Among 14 films with (11-20) faces, which one has an electron affinity of 2.7 eV to within 0.1 eV? I find out by calculating candidates one by one with vdW-DF-cx, in SIESTA. The structures used here had been relaxed beforehand with PBE, not with the method of the calculations themselves. For each candidate, the table gives its band gap from earlier calculations.

| candidate | crystal structure | film | band gap (eV) |
|---|---|---|---|
| CdHgSeS(11-20) | P3m1 | 6.5 Å | 1.659 |
| Al3Ga2N5(11-20) | – | 8 Å, Ga at the surface | 2.358 |
| ZnBe3Te2S2(11-20) | R3m | 7.7 Å | 2.214 |
| Al4SiC2(11-20) | R-3m | 7.1 Å | 0.281 |
| MgZn2Te3(11-20) | P3m1 | 4.4 Å | 2.840 |
| BaSrO2(11-20) | R-3m | 9.6 Å | 1.726 |
| InCuO2(11-20) | R-3m | 10.1 Å | 0.213 |
| Al3In2N5(11-20) | – | 8 Å, In at the surface | 0.962 |
| GaInN2(11-20) | R3m | 6.8 Å | 0.848 |
| GaInSb2(11-20) | P3m1 | 6.8 Å | 0.592 |
| ZnSiN2(11-20) | R3m | 7.6 Å | 1.253 |
| Zn2CdHgS4(11-20) | P3m1 | 8.0 Å | 1.887 |
| Ga3AsP2(11-20) | P3m1 | 7.9 Å | 1.196 |
| AlN(11-20) | wurtzite | 4.7 Å | 2.037 |

I choose candidates with the help of earlier results for films with (11-20) faces: in these, the band gap and the electron affinity mostly move in opposite directions, so a larger band gap points to a smaller electron affinity.

1. ZnSiN2(11-20) comes first and gives 4.2 eV.
2. Since the result lies above the target, I choose a candidate with a larger band gap. It is ZnBe3Te2S2(11-20) (2.214 eV), and the result is 3.4 eV.
3. That is too high, so I turn to a crystal with a larger band gap: MgZn2Te3(11-20), whose band gap is 2.840 eV. It gives 2.7 eV.

The search is complete after three runs, since this is the crystal sought.